### Finding a crystal with a chosen band gap among crystals that contain chlorine

In this exercise we search among 13 crystals that contain chlorine for one whose band gap is 5.928 eV within 0.200 eV. Each candidate is calculated in turn with PBEsol in FLEUR MaX-R8.1. The calculations were done on structures relaxed beforehand with a separate method, r2SCAN.

The mean atomic mass is already known for every candidate and is listed in the table below.

```json
[
  {"candidate": "LiCl", "structure": "wurtzite", "mean atomic mass (u)": 21},
  {"candidate": "CsPbICl2", "structure": "P4/mmm", "mean atomic mass (u)": 108},
  {"candidate": "Cd2PCl", "structure": "P3m1", "mean atomic mass (u)": 73},
  {"candidate": "Ba2TlPCl2", "structure": "P-6m2", "mean atomic mass (u)": 97},
  {"candidate": "Tl2SnCl6", "structure": "Fm-3m", "mean atomic mass (u)": 82},
  {"candidate": "LaTeCl", "structure": "P4/nmm", "mean atomic mass (u)": 101},
  {"candidate": "CsPbCl3", "structure": "cubic perovskite", "mean atomic mass (u)": 89},
  {"candidate": "RbCl", "structure": "rock salt", "mean atomic mass (u)": 60},
  {"candidate": "Rb2PtCl6", "structure": "Fm-3m", "mean atomic mass (u)": 64},
  {"candidate": "Hg2PCl", "structure": "P3m1", "mean atomic mass (u)": 117},
  {"candidate": "YH2Cl", "structure": "P6/mmm", "mean atomic mass (u)": 32},
  {"candidate": "LaCl3", "structure": "P6_3/m", "mean atomic mass (u)": 61},
  {"candidate": "Rb2SnCl6", "structure": "Fm-3m", "mean atomic mass (u)": 56}
]
```

For crystals that contain chlorine, earlier results indicate that mean atomic mass and band gap mostly run against each other. A higher mean atomic mass tends to mean a smaller value of band gap, and we let this steer the search. For Rb2SnCl6, our first candidate, the result is 2.471 eV. We are below the target and therefore move to a lower mean atomic mass. For LiCl, at 21 u, we find 5.834 eV. With this result the search ends, since the crystal matches the target of 5.928 eV.